To establish the strain along [0001] under uniaxial stress at which the volume per atom of CaLa2FeO6 (R-3) equaled 13.445 Å³ to within 0.007 Å³, a series of PET-OMat-S calculations was run in UPET. Only the settings -0.5, 0, +0.5 and +1 % were available for the calculations.

The first run, at 0 %, gave 13.400 Å³. Because stretching a crystal usually gives it more volume and the last result was too low, the search proceeded to +1 %. This run gave 13.507 Å³.

Drawing a straight line through the last two points gave an estimate of about +0.42 %. The nearest available setting was +0.5 %, which gave 13.450 Å³. The result was accordingly accepted as matching the target of 13.445 Å³, and the search was stopped.